Finding the pressure at which La2AlRuO6 (P4/mmm) reaches a target volume per atom

To answer at which pressure the volume per atom of La2AlRuO6 (P4/mmm) reaches 11.922 Å³ within 0.050 Å³, runs with SevenNet-l3i5 in SevenNet 0.13.0 are carried out. Only the settings 0, 5, 10 and 20 GPa were available for the runs.

At 5 GPa, the first run yields 11.617 Å³. It is known that pressure lowers the volume per atom. With the present value too low, the next run therefore uses 0 GPa, which yields 11.918 Å³. This is within the tolerance, so the search ends here.